**Adjusting the share of Cl replaced by H to reach a target lattice parameter a in KNaCl2 (P4/mmm)**

For KNaCl2 (P4/mmm), we want to find the share of Cl replaced by H at which the lattice parameter a comes to 3.7272 Å, within 0.0300 Å. We answer this with calculations using PBEsol in VASP 6.6.1. Before we look for an answer, keep in mind that calculations can only be run at a fixed set of settings, namely 0, 25, 50, 75 and 100 %.

To start, we run the calculation at 25 %. It gives 4.2255 Å.
We are too high so far. A single run does not show which way to go, so a second run at 75 % is needed. It gives 4.0806 Å.
That step helped, but the target is still ahead. We continue in the same direction to 100 %, which gives 3.7265 Å.
With 3.7265 Å at 100 %, we have met the target of 3.7272 Å. The search took three runs.